Goal for CoSn2 (I4/mcm): find the share of Sn replaced by Pb at which its Debye temperature reaches 225 K, within 5 K. We calculate this with PET-OMat-S in UPET 0.3.1. The available settings are limited to 25, 50, 75 and 100 %, and the answer must be sought among these.

At 25 % the first run comes out at 264 K. Since the first run already used an extreme setting and its value was too high, the search can only move one way. 50 % is next and gives 227 K. That is within the tolerance, so the search stops here after two runs.